The aim is to find, among 14 crystals that contain aluminium, a crystal whose Young's modulus is 259.6 GPa to within 7.0 GPa. Each candidate is calculated in turn with PET-MAD-S 1.6 using UPET 0.3.1.

From earlier calculations, the formation energy of each candidate is already known:

```
candidate      structure  formation energy (eV/atom)
BaAl4Si3          P4/mmm                      -0.145
AlCuSeS             Pmm2                      -0.859
Y2ScAlN4             R3m                      -1.762
Zn2Al3              Immm                       0.038
Al4AsP3               Cm                      -0.702
TiTaAl6             Cmmm                      -0.408
Al2AsP               R3m                      -0.667
YSc2AlGa4N8        I-4m2                      -1.091
Al4In6SbAs8P          P1                      -0.433
Lu4AlGaIn4N10         Pm                      -0.933
Al2Ga2Sb3As         P3m1                      -0.291
AlGa3P2N2           Cmm2                      -0.483
ScAlN2             P-4m2                      -1.657
Al2In8Sb3AsP6         Pm                      -0.307
```

For crystals that contain aluminium, earlier results show that the Young's modulus is mostly lower where the formation energy is higher, so the search follows that trend.

1. The search begins with Lu4AlGaIn4N10, for which the Young's modulus is 246.8 GPa.
2. As the result lies below the target, the search continues with YSc2AlGa4N8, where the formation energy is lower at -1.091 eV/atom, and obtains 164.7 GPa.
3. For YSc2AlGa4N8 the value went the wrong way despite the rule of thumb, which shows that the formation energy alone does not decide the outcome. Even so, the search goes on. Being too low, this calls for a candidate with a formation energy that is lower. Y2ScAlN4, at -1.762 eV/atom, gives 263.4 GPa.

This is the crystal we were looking for, so the search stops here.